The task is to find, among 9 crystals that contain indium, one whose minimum direct gap is 1.369 eV within 0.100 eV. The minimum direct gap comes from HSE06 calculations in VASP 6.6.1, run for one candidate at a time. All geometries come from an earlier relaxation with r2SCAN.

Here is the mean atomic mass for all candidates, which was known beforehand.

| candidate | structure | mean atomic mass (u) |
|---|---|---|
| Sr2InPO6 | P4/mmm | 41.70 |
| AlIn2Sb2As | I-4m2 | 95.84 |
| Zn2Al3InO8 | R-3m | 32.47 |
| Ga2In3As3P2 | R3m | 77.06 |
| InAgSe2 | I-42d | 95.16 |
| Al2GaIn2As5 | R3m | 72.79 |
| LiInO2 | R-3m | 38.44 |
| GaInAsP | R3m | 72.61 |
| YSc2InN4 | P4/mmm | 43.71 |

For crystals that contain indium, earlier results link a higher mean atomic mass to a smaller minimum direct gap in most cases. This is used to pick the next candidate.

1. The search begins with GaInAsP, which gives 1.146 eV.
2. That is too low, so the next pick has a lower mean atomic mass: YSc2InN4, with 43.71 u. It gives 1.419 eV.

The value is acceptably close to 1.369 eV, which makes this crystal the answer.